We have been determining, by calculation with PBE in VASP 6.6.1, which share of Pd replaced by Rh gives Pd (fcc) a Drude plasma energy of 7.325 eV to within 0.050 eV. The set of settings we were able to run comprises 0, 25, 50 and 100 % and nothing else.

A first run at 0 % yielded 7.044 eV. Since the first result was too low and had come from a setting at the edge of the range, every remaining candidate lay on a single side of it. The search moved to 25 %, and this run gave 7.228 eV.

Since the previous step moved the right way without reaching the target, the next run was placed further on, at 50 %, giving 7.454 eV. With the neighbouring settings 25 % and 50 % bracketing the target of 7.325 eV but neither result within the tolerance, the search concluded without success. Of the two, 25 % came nearest, at 7.228 eV. Linear interpolation between them gives an estimate of about 36 %.